**Search over biaxial strain in the (0001) plane for a chosen volume per atom of LaYO3 (P3m1)**

The aim was to find the biaxial strain in the (0001) plane at which the volume per atom of LaYO3 (P3m1) reached 15.488 Å³, within 0.020 Å³. Calculations with PET-OMat-S in UPET were used. Runs were possible only at -1.2, 0, +1.2 and +2.4 %.

Run 1 was made at 0 % and gave 15.213 Å³. It is known that stretching a crystal usually gives it more volume. Because the current value was too low, +2.4 % was chosen next. It gave 15.495 Å³. The tolerance was met at this point, and the search for 15.488 Å³ was complete. Interpolated between runs, the setting for exactly 15.488 Å³ was about +2.34 %.